Which of 16 films with (11-20) faces that contain carbon has a density of states near the Fermi level of 0.385 states/eV per atom, within 0.020 states/eV per atom? Candidates are calculated one at a time with PBE using the unnamed plane-wave code. The following values of the mean nearest-neighbour distance were calculated earlier. There is one per candidate.

| candidate | crystal structure | film | mean nearest-neighbour distance (Å) |
|---|---|---|---|
| Ta3V2WC6(11-20) | – | 9 Å, W at the surface | 2.108 |
| Si3GeSnC3(11-20) | P3m1 | 6.8 Å | 1.951 |
| HfNbAlC(11-20) | P-3m1 | 6.4 Å | 2.273 |
| MoC(11-20) | WC type | 7.3 Å | 2.116 |
| HfVWC3(11-20) | P3m1 | 9.4 Å | 2.042 |
| TiTaAlC(11-20) | P-3m1 | 6.2 Å | 2.230 |
| TaVC2(11-20) | R-3m | 7.7 Å | 2.059 |
| WC(11-20) | – | 9 Å, C at the surface | 1.993 |
| HfTa3V2C6(11-20) | – | 9 Å, Hf at the surface | 2.126 |
| HfTaC2(11-20) | R-3m | 4.8 Å | 2.192 |
| TaNbCN(11-20) | R3m | 6.3 Å | 2.093 |
| In2CO(11-20) | R3m | 9.2 Å | 2.161 |
| GePb4C3(11-20) | P3m1 | 5.9 Å | 2.037 |
| TiWCN(11-20) | P3m1 | 7.3 Å | 2.074 |
| Zr2SnC(11-20) | P6_3/mmc | 5.1 Å | 2.401 |
| TiNbAlC(11-20) | P6_3mc | 4.6 Å | 2.230 |

The choice of candidate relies on earlier results for films with (11-20) faces that contain carbon. In those results, the density of states near the Fermi level is mostly higher where the mean nearest-neighbour distance is larger.

1. First, In2CO(11-20) is calculated. It gives 0.208 states/eV per atom.
2. The last result is too low. A larger mean nearest-neighbour distance should help, so HfNbAlC(11-20) (2.273 Å) is calculated. It gives 0.676 states/eV per atom.
3. The last two results, joined by a straight line, suggest a mean nearest-neighbour distance of about 2.203 Å. HfTaC2(11-20) is nearest among those left, at 2.192 Å. It gives 0.504 states/eV per atom.

The search ends here without a match. Based on the results so far and the rule that guided the search, the wanted crystal should have a mean nearest-neighbour distance between 2.161 Å and 2.192 Å. None of the untried candidates falls in that range. The closest result was that of HfTaC2(11-20), at 0.504 states/eV per atom.